Single layers that contain oxygen: search for a given electron affinity

Goal: find among 10 single layers that contain oxygen a crystal whose electron affinity is 2.80 eV, within 0.10 eV. Each candidate was calculated separately with r2SCAN in GPAW 26.7.0. Before these calculations, all structures had already been relaxed with PBE.

Each candidate's band gap had been calculated earlier. These values are given below.

```
candidate  band gap (eV)
WO2                  1.5
SnO2                 3.1
CuAuCl2O4            1.0
GeSnO2               2.7
CdO                  0.3
CuAuBr2O4            0.9
TaNbSe2O2            0.2
CuAuO4F2             1.3
MgO                  3.5
HfO2                 5.4
```

For single layers that contain oxygen, earlier results indicated that the electron affinity is mostly smaller where the band gap is larger. The choice was guided by this.

For CdO, the first candidate, the result was 4.01 eV. The value was above the target. We moved to a larger band gap and took CuAuO4F2 (1.3 eV), which gave 6.04 eV. For CuAuO4F2, the value moved away from the target, which showed that the band gap was not the only factor. We carried on with the search. Since the result was too high, we chose HfO2, with a larger band gap (5.4 eV). Its result was 2.84 eV. This was the crystal we were looking for, so the search ended after three runs.